### Bulk modulus among crystals that contain hafnium

Among 14 crystals that contain hafnium, which has a bulk modulus of 100.64 GPa, within 6.00 GPa? We calculate the bulk modulus for one candidate after another with PET-OMat-S in UPET 0.3.1. Earlier calculations give the following values of formation energy for the candidates.

| candidate | structure | formation energy (eV/atom) |
|---|---|---|
| Zr3Hf | Pmmm | 0.044 |
| ZrHfAl2Ni2 | P-62m | −0.649 |
| HfWCN | R3m | −0.711 |
| HfTi4C2N3 | Imm2 | −1.453 |
| ZrHf2WN4 | P-3m1 | −1.094 |
| HfZn2Ge | P4/mmm | −0.311 |
| ZrHfNi2Sn2 | R3m | −0.659 |
| Hf3Mn | P4/mmm | −0.052 |
| HfSi2Ge2C | Imm2 | 0.126 |
| ZrHf3N4 | Imm2 | −1.775 |
| Y3HfN4 | Cmmm | −1.827 |
| HfAl3 | I4/mmm | −0.381 |
| Hf2TaWN2 | P4mm | −0.484 |
| Hf3RuN2 | Cc | −0.997 |

In earlier results for crystals that contain hafnium, crystals with a higher formation energy mostly have a lower bulk modulus. This rule, which applies to crystals that contain hafnium, directs the search. For Y3HfN4, the first candidate, the calculation gives 180.29 GPa. This result is too high. A crystal with a higher formation energy is tried next. That is Hf3RuN2, with a formation energy of −0.997 eV/atom. It gives 188.91 GPa. Hf3RuN2 does not follow the expected trend, and its result lies further from the target. Factors other than the formation energy play a part. We continue. To bring the value down, you take HfZn2Ge, with a higher formation energy (−0.311 eV/atom), and obtain 93.53 GPa. Linear estimate from the last two points: a formation energy of about −0.362 eV/atom. The closest remaining candidate is HfAl3, at −0.381 eV/atom, which gives 103.92 GPa. The result meets the target of 100.64 GPa, so this is the crystal that was looked for.